The aim of this part of the work was to locate the biaxial strain in the (111) plane for which the density of Nb3Pt (Pm-3n) equals 11.92 g/cm³ within a tolerance of 0.03 g/cm³. The calculations were carried out with PET-OMAD-S in UPET. Since runs are possible only at -3, -1.5, 0, +1.5 and +3 %, the answer is restricted to these values.

Starting at +1.5 %, we obtain 11.49 g/cm³.

It is known that stretching a crystal usually lowers its density. As the current result was too low, this pointed to -1.5 % as the next setting, and the run there gave 11.79 g/cm³.

Drawing a straight line through the last two points suggests that the target is reached at roughly -2.8 %. At the nearest available setting, -3 %, the calculation yields 11.94 g/cm³.

This is close enough to the target of 11.92 g/cm³ to fall within the tolerance, which ended the search.